At which biaxial strain in the (001) plane does the volume per atom of VNiPt (C2/c) come to 12.86 Å³, within 0.03 Å³? Calculations with SevenNet-0 in SevenNet answer this. At present, the runs are limited to -1.2, 0, +1.2 and +2.4 %.

The first run, at 0 %, gives 13.02 Å³. The value so far is too high. Since stretching a crystal usually gives it more volume, the next run uses -1.2 %, which gives 12.84 Å³. With the target of 12.86 Å³ met within the tolerance, the search ends. Between the runs, an interpolation places exactly 12.86 Å³ at about -1.07 %.